Change in volume per atom of Fe2PdPt (Cmmm) as a function of pressure

The aim is to find the pressure at which the change in volume per atom of Fe2PdPt (Cmmm) reaches −1.733 %, within 0.100 %. This is determined from PBEsol calculations in GPAW. The available settings are limited to 2, 4, 6 and 8 GPa.

The initial run is at 6 GPa. It gives −2.626 %. Since the result is too low and the direction of change is unknown from one point, a run at 8 GPa is added. It yields −3.416 %. From a straight line through the two latest points, the target lies at about 3.7 GPa. At 4 GPa, the nearest setting, the result is −1.795 %. The result lies close enough to the target of −1.733 %, so no further run is needed.